For GaP (wurtzite), the biaxial strain in the (0001) plane is varied until the band gap reaches 0.93 eV within 0.03 eV. Each run is a PBEsol calculation in SIESTA. Results are available for 0, +1, +2 and +3 %, and nowhere in between.

A first calculation at 0 % yields 1.29 eV. Starting from an end of the range produced a value that was too high, so all remaining candidates lie on one side. Next in line is +2 %, with a result of 0.95 eV. With the target of 0.93 eV met within the tolerance, the search ends.